The in-plane stress of Hf3Sn3N8 (R-3m) as a function of biaxial strain in the (11-20) plane

The question for Hf3Sn3N8 (R-3m) is at which biaxial strain in the (11-20) plane its in-plane stress reaches -8.50 GPa, within 0.80 GPa. We answer it with PBEsol calculations in VASP 6.6.1. It is worth keeping in mind that the runs are limited to a fixed set of settings, namely -2, -1, +1 and +2 %.

The search begins at +1 %, where the value is 3.81 GPa. As more stretching needs more tensile stress, and the present value is too high, the search moves towards -1 %. With this setting we obtain -4.00 GPa.

A linear estimate based on the last two runs places the target at roughly -2.2 %. At -2 %, the closest setting we can use, the result is -8.09 GPa. This agrees with the target within the tolerance, which concludes the search.